# Density of TiNbMo2 (Imm2) as a function of biaxial strain in the (001) plane

Using PET-OMat-S in UPET 0.3.1, runs at several settings of the biaxial strain in the (001) plane are made until the density of TiNbMo2 (Imm2) lies within 0.007 g/cm³ of 8.226 g/cm³. The available settings are limited to 0, +0.8, +1.6 and +2.4 %.

The search begins at 0 %, with a result of 8.372 g/cm³. So far the value is too high. The next setting, +0.8 %, is chosen on the side indicated by the fact that stretching a crystal usually lowers its density, and it gives 8.317 g/cm³. A linear estimate from the last two runs places the target near +2.12 %. The closest setting that can be run is +2.4 %, and it gives 8.225 g/cm³. The target value 8.226 g/cm³ is reached within the tolerance, which ends the search.

Each run described above appears in the table below, in the order in which it was made.

| strain (%) | density (g/cm³) |
|---|---|
| 0 | 8.372 |
| 0.8 | 8.317 |
| 2.4 | 8.225 |